Calculations with PET-OMat-S in UPET are used to answer one question: at which biaxial strain in the (0001) plane does CuCl (wurtzite) reach a volume per atom of 20.016 Å³, within 0.040 Å³? Only a fixed set of settings can be run: -3, -1.5, 0 and +1.5 %.

The search begins at 0 %, and this run gives 19.708 Å³. Here the result is too low. Since stretching a crystal usually gives it more volume, we can tell where to look rather than guess. The next run uses +1.5 %, and it yields 19.989 Å³. This meets the target of 20.016 Å³ within the tolerance. The search took two runs.